At which share of Tl replaced by Ga does the density of TlS (I4/mcm) come to 4.14 g/cm³, within 0.20 g/cm³? Runs with r2SCAN in GPAW 26.7.0 were made to find out. No runs were possible between or beyond the listed settings, which were 0, 25, 50, 75 and 100 %.

A first run at 50 % gave 5.84 g/cm³. The value was too high. With only one run, the direction was unknown, so a second run followed at 25 %, giving 6.66 g/cm³. The wrong way: a run on the other side, at 75 %, gave 4.96 g/cm³. A straight line through the last two runs reached the target at about 99 %. The nearest setting available, 100 %, gave 4.00 g/cm³. This was within the tolerance, and the search ended after four runs.